## Search among crystals of four elements by minimum direct gap

Among 12 crystals of four elements, a crystal with a minimum direct gap of 0.925 eV within 0.200 eV is sought. The minimum direct gap is calculated for one candidate at a time, with HSE06@PBE in GPAW. Before these calculations, the structures were relaxed with PBEsol. The table below lists the known mean atomic mass of each candidate.

```
candidate,structure,mean atomic mass (u)
ZrSiGe2O8,C2,32.7
Ba2BiSbO6,R-3,70.1
Sr2HfSnO6,Fm-3m,56.8
NaHf2BiO6,I-42m,68.5
Cs2SnPbI6,P4/mmm,135.3
KLaAu4O8,I-4,78.1
MgCd3Te2Se2,Pm,96.8
LiH2IO,Cmcm,30.4
MgInSe2I,P2/m,84.8
NaIO2F2,Cmcm,36.6
RbCaInP2,P-4m2,60.5
KLuSn2O6,P4/mmm,54.7
```

Earlier results for crystals of four elements show that those with a higher mean atomic mass mostly have a smaller minimum direct gap. For crystals of four elements, this is used to guide the choice. The minimum direct gap of LiH2IO, taken first, comes out as 4.796 eV. As the last value lies above the target, MgInSe2I, with a higher mean atomic mass of 84.8 u, follows. It yields 1.465 eV. From a straight line through the two most recent points, a mean atomic mass of about 93.6 u is expected to meet the target. Among those left, MgCd3Te2Se2 (96.8 u) is nearest, and its result is 1.235 eV. With the result too high, Cs2SnPbI6 is calculated next, as its mean atomic mass of 135.3 u is higher. The value obtained is 1.022 eV. This is the crystal that was looked for. The search is concluded after four runs.